Adjusting biaxial strain in the (100) plane to reach a chosen band gap in Ag2SO4 (Fddd)

Aim: find the biaxial strain in the (100) plane at which the band gap of Ag2SO4 (Fddd) reaches 1.773 eV, within 0.006 eV. Calculations with r2SCAN in VASP answer this. The available settings are -3, -2, -1 and 0 %. No other setting can be run.

Start at 0 %. The run gives 1.651 eV. The first run used a setting at one end of the range. Its value was too low. Only settings on one side remain. The next run uses -1 %. It gives 1.691 eV. A linear estimate from the last two runs gives about -3.0 %. The run is made at -3 %, the nearest setting. Result: 1.774 eV. This lies within the tolerance. The search is complete after three runs.